**Biaxial strain in the (110) plane required for a given volume per atom of AlP (zinc blende)**

Calculations with GFN1-xTB, carried out in tblite, are used to find the biaxial strain in the (110) plane that brings the volume per atom of AlP (zinc blende) to 21.224 Å³, within 0.030 Å³. Calculations are available only at the following settings: -1, -0.5, 0, +0.5 and +1 %.

The search begins at 0 %, with a result of 21.503 Å³. At this point the value is too high. From physics, stretching a crystal usually gives it more volume, so -0.5 % comes next, with a result of 21.354 Å³.

On a straight line through the previous two results the target falls at about -0.94 %. Running at -1 %, the nearest setting, gives 21.216 Å³. The search is complete after three runs, since the result lies within the tolerance.